Suppose we need the mean nearest-neighbour distance of TaSi2 (P6_222) to be 2.534 Å, within 0.002 Å. We find the biaxial strain in the (11-20) plane that achieves this by calculating with PET-MAD-S 1.6 in UPET at one setting after another. The available settings are -2.25, -1.5, -0.75 and 0 %. Any answer therefore has to be one of these values.

We begin at 0 % and obtain 2.566 Å. The result so far is too high. Since stretching a crystal usually moves its atoms apart, the next setting should lie on the side that corrects this, so we ran -1.5 %, which gave 2.534 Å. This result meets the target within the tolerance, so we stopped the search at this point.